Finding the thickness of a film with (001) faces that gives AlN (rock salt) the wanted electron affinity

The question here is at which thickness of a film with (001) faces the electron affinity of AlN (rock salt) reaches 1.475 eV, within 0.010 eV. We answer it with PBEsol calculations in GPAW 26.7.0. The available settings are 6.1, 8.1, 10.1 and 12.2 Å, and no others can be run.

Starting at 6.1 Å, we get 1.701 eV. The first run already used the setting at one end of the range, and the result came out too high. That leaves only the settings on one side, so the next run uses 10.1 Å, which gives 1.471 eV. With that, the result is inside the tolerance and no further runs are needed.